For CdSnPbSe3 (I4mm), the pressure giving a mean nearest-neighbour distance of 2.745 Å, within 0.003 Å, is located through PBEsol calculations in VASP. Calculations can be set up at 0, 2, 4 and 8 GPa and at no other settings.

The search begins at 0 GPa, with a result of 2.798 Å. The value is too high. Since pressure usually brings the atoms closer together, the next run uses 2 GPa, which gives 2.787 Å.

The last two runs, joined by a straight line, meet the target at roughly 9.6 GPa. The next run is at 8 GPa: 2.747 Å. At 8 GPa, with 2.747 Å, the target of 2.745 Å is met. The search took three runs.